**Finding the pressure that gives TaNb2CN2 (C2/m) the required volume per atom**

This search finds the pressure that brings the volume per atom of TaNb2CN2 (C2/m) to 10.69 Å³, with a tolerance of 0.02 Å³. All runs were done with PBE in VASP. Keep in mind that the calculations are available at 0, 4, 8 and 12 GPa and at no other settings.

Run 1 is at 0 GPa and yields 10.97 Å³. The current value is too high, and pressure lowers the volume per atom. This points to 8 GPa as the next setting. The run gives 10.70 Å³. This falls inside the tolerance, so no further runs are needed. In total the search took two runs.